**Finding the strain along [1-100] under uniaxial stress that gives AlGaIn2O6 (R3) the density we want**

The question here is simple: which strain along [1-100] under uniaxial stress gives AlGaIn2O6 (R3) a density of 6.38 g/cm³, to within 0.01 g/cm³? We answer it step by step with PBE calculations in VASP 6.6.1. We are limited to a fixed set of settings here, namely -2.4, -1.2, 0, +1.2 and +2.4 %, so no other values can be chosen.

The first run, at 0 %, gives 6.35 g/cm³. So far the value is too low. Since stretching a crystal usually lowers its density, the next setting to try is -2.4 %, which gives 6.41 g/cm³.

If we draw a straight line through the last two results, it meets the target at roughly -1.2 %. We therefore run at -1.2 %, the closest available setting, and get 6.38 g/cm³. This is within the tolerance, so the search ends here.